The question is which of 12 crystals of space group R32 has a formation energy of -2.710 eV/atom, within 0.100 eV/atom. I calculate the formation energy for one candidate at a time with PBE in GPAW 26.7.0.

I use the known mean atomic mass of each candidate, given in this table:

```
candidate,mean atomic mass (u)
In7Te10,122
LaCr2BO6,35
CdSiO3,38
SiO2,20
SnO2,50
Ru11W,108
MgZrAl2O6,27
CaHfRu2O6,52
BaZrAl2O6,38
ZrHf2S3,91
CaZrAl2O6,28
SrZrAl2O6,33
```

For crystals of space group R32, earlier results show the mean atomic mass and the formation energy mostly rising together: a higher mean atomic mass, a higher formation energy. I choose the candidates with this in mind.

1. Run 1: ZrHf2S3, with a formation energy of -1.569 eV/atom.
2. With the result above the target, I go to a lower mean atomic mass and calculate CaHfRu2O6 (52 u). It gives -1.827 eV/atom.
3. Too high. The next candidate has a lower mean atomic mass: SiO2 (20 u). The result is -2.671 eV/atom.

This is the crystal sought. The search is complete.